### HfO2 (P4_2/nmc): adjusting the biaxial strain in the (110) plane to obtain a set maximum zone-centre phonon frequency without LO shift

The aim of this part was to find the biaxial strain in the (110) plane at which the maximum zone-centre phonon frequency without LO shift of HfO2 (P4_2/nmc) reached 672 cm⁻¹, within 2 cm⁻¹. To answer this, calculations were run with PBE in VASP. Because runs were possible at -1.5, 0, +1.5 and +3 % only, the search was restricted to this set of settings.

At 0 %, the first calculation gave 659 cm⁻¹.
The value was below the target. Since one run could not show the direction, a second run was made at +3 %, which gave 637 cm⁻¹.
The last two runs, joined by a straight line, pointed to about -1.8 %. Since the nearest available setting was -1.5 %, the run was made there. It gave 671 cm⁻¹.
This was within the tolerance of the target, so the search ended.